Calculations with HSE03 in VASP are run on one candidate at a time to find which of 13 crystals that contain tellurium has a band gap of 0.5 eV, within 0.1 eV. The geometries come from an earlier relaxation with LDA and were kept as they were for the present calculations. Each candidate's mean atomic mass was already known, and these values are collected below.

| candidate | mean atomic mass (u) |
|---|---|
| BaAgTeF (P4/nmm) | 97.95 |
| HgPbTeS (R3m) | 141.86 |
| Rb2TeCl6 (Fm-3m) | 56.80 |
| BaAuTeF (P4/nmm) | 120.22 |
| Sn2TeSe (P4/mmm) | 111.00 |
| Rb2TeBr6 (Fm-3m) | 86.44 |
| SnPbTeS (R3m) | 121.39 |
| MnTe2 (Pa-3) | 103.38 |
| Cd3HgTe3Se (R3m) | 124.95 |
| Cd6Hg2Te6SeS (R3m) | 122.02 |
| SnPbTeSe (I-4m2) | 133.12 |
| BaLiTeF (P4/nmm) | 72.72 |
| Pb2TeSe (R-3m) | 155.24 |

For crystals that contain tellurium, earlier results show that the mean atomic mass and the band gap mostly move in opposite directions, with a higher mean atomic mass usually meaning a smaller band gap. This pattern guided which candidates were tried.

For BaAgTeF, the first crystal tried, the result is 2.5 eV.

That result is too high, so the next candidate is a crystal with a higher mean atomic mass: HgPbTeS, whose mean atomic mass is 141.86 u. It gives 0.5 eV.

This crystal is therefore the one the search was looking for, found after two runs.